We want the minimum direct gap of BePdF6 (R-3) to be 1.52 eV, within 0.01 eV, and vary the biaxial strain in the (0001) plane to get there. The calculations use PBE in Quantum ESPRESSO 7.5. The calculations are limited to -3.6, -2.4, -1.2 and 0 %, and no other settings are possible.

Run 1 is at 0 %. It gives 1.48 eV. First run: extreme setting, value too low. Only the settings on one side remain, so −2.4 % comes next. Result: 1.55 eV. A straight line through the last two runs reaches the target at about −1.4 %. The nearest available setting is −1.2 %, which gives 1.52 eV. This is within the tolerance, so the search stops here.